To find, among 13 films that contain tellurium, the one with an ionisation energy of 6.101 eV, within 0.050 eV, I calculated the candidates one by one using PBE0@PBE in GPAW 26.7.0. The geometries come from an earlier relaxation with PBE, not from these calculations.

Each candidate's band gap was already available from earlier calculations, and the table below lists them.

| candidate | crystal structure | film | band gap (eV) |
|---|---|---|---|
| MgZnCdTe3(11-20) | P3m1 | 4.5 Å | 3.763 |
| Pb5TeS4(110) | C2/m | 8.2 Å | 2.413 |
| KNaTe(001) | Pnma | 18.8 Å | 3.212 |
| Tl2CdSnTe4(100) | I-42m | 8.7 Å | 2.212 |
| GeTe(11-20) | R3m | 8.5 Å | 1.694 |
| Cd2TeS(11-20) | R3m | 8.9 Å | 2.754 |
| MgZnTe2(11-20) | P3m1 | 8.9 Å | 3.630 |
| Zn2TeSe(11-20) | R3m | 8.4 Å | 3.199 |
| ZnTe(10-10) | wurtzite | 11.3 Å | 3.092 |
| Na2Te(010) | Pnma | 7.2 Å | 3.033 |
| Zn3TeSe2(10-10) | – | 10 Å, Te at the surface | 2.647 |
| MgZnCd2Te4(010) | Cm | 4.6 Å | 3.624 |
| HfGeTe4(110) | Cmc2_1 | 7.7 Å | 1.627 |

In earlier results for films that contain tellurium, the ones with a larger band gap mostly have a higher ionisation energy too, so I picked candidates with that in mind.

The first candidate was HfGeTe4(110), with an ionisation energy of 5.460 eV. The value fell short, so I went on to Pb5TeS4(110), whose band gap of 2.413 eV is larger. It came out at 5.425 eV. The rule of thumb failed for Pb5TeS4(110), whose result lay further from the target, so the band gap alone does not settle it. The search continued from that point. Being too low, the result pointed to a crystal with a larger band gap. That was Zn2TeSe(11-20), at 3.199 eV, with a result of 6.401 eV. The last two results, joined by a straight line, point to a band gap of about 2.957 eV. Among the remaining crystals Na2Te(010) is closest, with 3.033 eV, and it gave 5.483 eV. On a straight line through the previous two points the target falls at a band gap of about 3.145 eV. Taking the nearest candidate left, ZnTe(10-10) (3.092 eV), gave 6.118 eV. That matches 6.101 eV, so this crystal is the one the search was after.